This search determined the pressure at which the lattice parameter c of MgSnN2 (P3m1) equalled 5.255 Å within 0.010 Å, using PET-OMAD-S in UPET. Calculations could be carried out only at 0, 5, 10 and 20 GPa.

The search began at 5 GPa, where the calculation gave 5.460 Å. The result up to this point was too high. Because pressure usually shortens the lattice parameters, the setting was changed to 10 GPa. This gave 5.390 Å.

A linear estimate from the last two runs gave about 19.6 GPa, and the calculation was therefore made at 20 GPa, the nearest setting, yielding 5.253 Å. This lay within the tolerance, and no further settings were tried.